Using LDA in GPAW 26.7.0, we search for the biaxial strain in the (110) plane at which the mean nearest-neighbour distance of GeO2 (rutile) lies within 0.0008 Å of 1.8819 Å. We are restricted to the settings 0, +0.5, +1 and +1.5 %, and no other runs can be performed.

At 0 %, the starting point, the result is 1.8764 Å. So far the value is too low. Since stretching a crystal usually moves its atoms apart, the next setting should lie on the side that corrects this, and we therefore try +0.5 %, which gives 1.8823 Å. The result is within the tolerance of the target, so we stop here, having made two runs. An interpolation between the runs places the exact value of 1.8819 Å at about +0.466 %.